Among 9 crystals of space group Immm, we look for one with a net spin moment per atom of 0.169 μB ± 0.020 μB. Candidates are calculated one by one with PBEsol in Quantum ESPRESSO.

Known mean nearest-neighbour distances of the candidates, from earlier calculations:

```
candidate  mean nearest-neighbour distance (Å)
Co2Cu3                                    2.40
NbCr2N3                                   2.04
K5NaMnCl8                                 2.78
Mn2CoO3                                   2.12
Ca2CoO3                                   2.01
RuSi3O8                                   1.79
Ta2CrC3                                   2.15
Sc3FeC4                                   1.86
Ti2NbVO8                                  1.96
```

Guide: among crystals of space group Immm, earlier results link a larger mean nearest-neighbour distance with a larger net spin moment per atom in most cases.

First candidate: RuSi3O8, with 0.144 μB.

Since the value is too low, the next candidate has a larger mean nearest-neighbour distance: Sc3FeC4, with 1.86 Å. Result: 0.065 μB.

Here the rule of thumb fails: Sc3FeC4 moved the result away from the target. Mean nearest-neighbour distance is not the whole story. The search goes on. Since the value is too low, the next candidate has a larger mean nearest-neighbour distance: Ca2CoO3, with 2.01 Å. Result: 0.177 μB.

Ca2CoO3 meets the target of 0.169 μB with 0.177 μB, after three runs.